### Adjusting the biaxial strain in the (111) plane to set the volume per atom of HfOs (CsCl type)

To determine at which biaxial strain in the (111) plane the volume per atom of HfOs (CsCl type) comes to 17.115 Å³ (within 0.040 Å³), we performed a series of rev-vdW-DF2 calculations with CP2K. Runs can be carried out only at -2, -1, 0, +1 and +2 %, with no intermediate settings.

The search starts at 0 % with a result of 16.893 Å³. It is known that stretching a crystal usually gives it more volume. As the value reached so far is too low, the search moves to the side this points to, where +2 % gives 17.309 Å³. From a straight line through the last two points, the target should lie at roughly +1.1 %. The run at +1 %, the nearest setting available, yields 17.095 Å³. This agrees with the target of 17.115 Å³ within the tolerance, and the search therefore ends here.